Search among crystals of three elements for a set formation energy

Task: find which of 11 crystals of three elements has a formation energy of -0.58 eV/atom, within 0.09 eV/atom. The formation energy is calculated for one candidate at a time, with r2SCAN in VASP 6.6.1. Earlier calculations give the mean nearest-neighbour distance of each candidate:

| candidate | mean nearest-neighbour distance (Å) |
|---|---|
| Cs3RbAu4 (Im-3m) | 3.6725 |
| Si2CO6 (C2) | 1.4828 |
| ScInTe2 (R-3m) | 3.0615 |
| ScInN2 (P4/nmm) | 2.2489 |
| LiAg2F4 (spinel) | 2.0211 |
| Cu2HgBr4 (I-42m) | 2.4793 |
| ZrGeO4 (I-4m2) | 1.9265 |
| TaAl6W (P4/mmm) | 2.7020 |
| ZrNbF6 (Fm-3m) | 2.0694 |
| Pt4Si3Ge (P2_1) | 2.4112 |
| TiGeO4 (F-43m) | 1.7573 |

Guide for the choice: among crystals of three elements, a larger mean nearest-neighbour distance has mostly come with a higher formation energy in earlier results.

The first run is on TiGeO4. It gives -2.44 eV/atom.

Too low. We choose TaAl6W, with a larger mean nearest-neighbour distance of 2.7020 Å. It gives -0.26 eV/atom.

By a straight line through the last two results, the target lies near 2.5633 Å in mean nearest-neighbour distance. Cu2HgBr4 is closest at 2.4793 Å. It gives -0.54 eV/atom.

That matches the target of -0.58 eV/atom. This is the crystal sought.